Which biaxial strain in the (0001) plane brings the density of C (P6_3/mmc) to 2.34 g/cm³? We accept anything within 0.01 g/cm³. To find out, we run LDA in Quantum ESPRESSO 7.5. Nothing between the listed points is computed. The available settings are -2.4, -1.6, -0.8 and 0 %.

Start with -0.8 %. The value comes out at 2.38 g/cm³. The value came out too high. What we know is that stretching a crystal usually lowers its density. So 0 % is the sensible next step. It gives 2.34 g/cm³. This meets the target 2.34 g/cm³ within the tolerance. No more runs are needed.